At which thickness of a film with (10-10) faces does the band gap of MgTe (wurtzite) come to 2.540 eV, within 0.020 eV? Calculations with PBE in SIESTA answer this. The data set covers 4, 7.9, 11.9 and 15.8 Å and no intermediate settings.

The search opens with a run at 4 Å, which gives 2.927 eV.

Starting from an end of the range produced a value that was too high, so all remaining candidates lie on one side. Next in line is 11.9 Å, with a result of 2.482 eV.

The runs at 4 Å and 11.9 Å enclose the target. At 7.9 Å, between them, the result is 2.544 eV.

Since this lies within the tolerance of the target, no further runs are needed.